The question was what pressure brings the band gap of MgSe (rock salt) to 1.883 eV, give or take 0.006 eV. I searched for the answer with PBEsol in Quantum ESPRESSO. Of all the settings, only 0, 1.5, 3, 4.5 and 6 GPa are open to me for runs.

At 1.5 GPa, the first result was 1.802 eV. Since the value was too low and one run says nothing about the direction, I checked 4.5 GPa too and found 1.861 eV. From a linear estimate based on the last two results, the target should lie near 5.6 GPa. I ran the closest available setting, 6 GPa, and got 1.887 eV. This is close enough to 1.883 eV, and the search ended with that run.

The table below collects the runs described above, in the order in which I made them.

| pressure (GPa) | band gap (eV) |
|---|---|
| 1.5 | 1.802 |
| 4.5 | 1.861 |
| 6 | 1.887 |